## Search over thickness of a film with (111) faces for a target net spin moment per atom of Fe3Pt (Cu3Au type)

It is to be determined at which thickness of a film with (111) faces the net spin moment per atom of Fe3Pt (Cu3Au type) is 2.138 μB, with a tolerance of 0.005 μB. PBEsol calculations in the unnamed code are used for this. Calculations can be carried out only at the following settings: 4.2, 6.4, 8.5 and 10.6 Å.

A first run was made at 4.2 Å, giving 2.232 μB.
Since the first run, at an extreme setting, gave a value that was too high, the settings on one side only are left. The next run is made with 8.5 Å, giving 2.139 μB.
The value is accepted, since it falls within the tolerance of the target. The search ends after two runs.